**Which biaxial strain in the (100) plane brings Li2AsPS6 (Cm) to the wanted effective electron mass**

You wanted to know at which biaxial strain in the (100) plane Li2AsPS6 (Cm) has an effective electron mass of 2.24 mₑ, to within 0.02 mₑ. I ran r2SCAN in GPAW at several settings to find out. Runs are possible at 0, +1, +2 and +3 % and at no setting in between.

At +3 %, the first result was 2.10 mₑ. Because the starting run was at the edge of the settings and fell short, the candidates narrowed to one side. Running +2 % gave 2.19 mₑ. From a linear estimate through the last two runs, the target should be at about +1.4 %. At +1 %, the nearest available setting, the result was 2.28 mₑ. Neither of the adjacent settings +1 % and +2 % gets within the tolerance, although 2.24 mₑ lies between what they give. The best of them is +1 %, with 2.28 mₑ. By linear interpolation the target would be reached at about +1.4 %, which is not one of the available settings.